ZrCdAu6Se6 (R3): finding the biaxial strain in the (0001) plane that gives the wanted minimum direct gap

Which biaxial strain in the (0001) plane brings the minimum direct gap of ZrCdAu6Se6 (R3) to 0.71 eV, give or take 0.01 eV? The calculations below, done with LDA in VASP, settle it. For the structures themselves, a prior relaxation with PBEsol was used. As for the grid, it covers -0.75, 0, +0.75 and +1.5 % and nothing in between, since no other settings could be run.

The first run, at 0 %, gives 0.57 eV. That is too low, and one run doesn't show which way to go, so the second run is at -0.75 %. It gives 0.52 eV. Based on a straight line through the previous two runs, about +2.10 % should do it. Running at +1.5 %, the nearest option, gives 0.71 eV. That is within tolerance of the target, so the search stops here.